The biaxial strain in the (001) plane at which the mean nearest-neighbour distance of Li2ZnSnSe4 (I-4) attains 2.521 Å, to within 0.001 Å, is to be determined. For this purpose, calculations are carried out with optB88-vdW using SIESTA 5.4.2. The settings open to calculation are restricted to -1, 0, +1 and +2 %.

At 0 %, the first run yields 2.514 Å.

The value obtained so far is too low. Since stretching a crystal usually moves its atoms apart, the next run is made at +1 %, which gives 2.519 Å.

The change was in the right sense but insufficient. A run further on, at +2 %, follows and yields 2.524 Å.

Although the results for the neighbouring settings +1 % and +2 % lie on either side of the target of 2.521 Å, both fall outside the tolerance. The best available result is therefore that for +1 %, namely 2.519 Å. If the result is assumed to vary linearly between +1 % and +2 %, the target corresponds to about +1.4 %.